We want the biaxial strain in the (001) plane at which Cs2SnCl6 (Fm-3m) has an in-plane stress of -0.170 GPa, give or take 0.020 GPa. The runs below use r2SCAN in GPAW 26.7.0. The choice is limited to -1, -0.5, +0.5 and +1 %, so any answer has to be one of those.

A first calculation at +1 % comes out at 0.182 GPa. The value so far is too high. Since more stretching needs more tensile stress, the next setting to try is -0.5 %, and that gives -0.102 GPa. A linear estimate from the last two runs says about -0.86 %. So the next run is at -1 %, the nearest available, giving -0.210 GPa. This is a case where the available settings are simply too coarse. The results for the neighbours -1 % and -0.5 % bracket -0.170 GPa, but neither is within tolerance. The nearest is -1 %, at -0.210 GPa. A straight-line interpolation between the two suggests about -0.81 %.

To keep things easy to follow, all runs are collected below in the order they were done.

```
strain (%)  in-plane stress (GPa)
1                           0.182
-0.5                       -0.102
-1                         -0.210
```